# Finding a crystal with a wanted maximum zone-centre phonon frequency without LO shift among crystals that contain oxygen

Here we look for a crystal with a maximum zone-centre phonon frequency without LO shift of 400.17 cm⁻¹, within 10.00 cm⁻¹, among 9 crystals that contain oxygen. One candidate at a time is calculated with PBEsol using VASP. Earlier calculations give the mean nearest-neighbour distance of each candidate, listed in the table below.

| candidate | structure | mean nearest-neighbour distance (Å) |
|---|---|---|
| Li2TaSbO6 | R-3 | 1.9683 |
| Hf2In2O7 | C2/m | 1.9848 |
| NbInO4 | P-4m2 | 2.0192 |
| LaScAl2O6 | R32 | 1.9582 |
| K2SrNb2O7 | I4/mmm | 2.1387 |
| TiO2 | P4_2/mnm | 1.9444 |
| CsNO3 | R3m | 1.6312 |
| KBiO2 | R-3m | 2.5113 |
| VAlO4 | Cmcm | 1.7392 |

Among crystals that contain oxygen, those with a larger mean nearest-neighbour distance have mostly shown a lower maximum zone-centre phonon frequency without LO shift in earlier results. That rule guides the choice here.

First on the list is Hf2In2O7, which gives a maximum zone-centre phonon frequency without LO shift of 909.64 cm⁻¹. Because the result is too high, we choose KBiO2, whose mean nearest-neighbour distance of 2.5113 Å is larger. Its result is 395.86 cm⁻¹. That value is close enough to the target of 400.17 cm⁻¹, and this crystal is the one the search was after. It took two runs.